The question here is which of the 10 crystals of three elements comes to a band gap of 2.21 eV, to within 0.10 eV. Calculations are done one candidate at a time, with PBE0@PBE in GPAW 26.7.0. Before these calculations, all geometries had been optimised using PBE.

For reference, the mean atomic mass of every candidate is given below.

\begin{tabular}{lrr}
\hline
candidate & structure & mean atomic mass (u) \\
\hline
ZnCd2Se3 & I-4m2 & 87.9 \\
MgSiO3 & R-3 & 20.1 \\
SiAs2O5 & Cmc2\_1 & 32.2 \\
LaHO & P4/nmm & 52.0 \\
Mg3Zn5O8 & Pm & 33.0 \\
Ca3BN3 & P4/mmm & 24.7 \\
Hf2SiN4 & I-42d & 63.0 \\
MgSiN2 & P3m1 & 20.1 \\
NaBiO2 & R-3m & 66.0 \\
Y2InN3 & Immm & 55.8 \\
\hline
\end{tabular}

The choice was guided by earlier results for crystals of three elements: where the mean atomic mass is higher, the band gap is mostly smaller. The search begins with Mg3Zn5O8, whose band gap comes out at 4.01 eV. To bring the value down, a candidate with a higher mean atomic mass is needed. Y2InN3, whose mean atomic mass is 55.8 u, gives 3.07 eV. Too high. Moving to a higher mean atomic mass, the search takes NaBiO2, at 66.0 u, which returns 2.59 eV. The value is above the target, so ZnCd2Se3 is chosen for its higher mean atomic mass of 87.9 u. Its result is 2.16 eV. This crystal meets the target within the tolerance, and the search finished after four runs.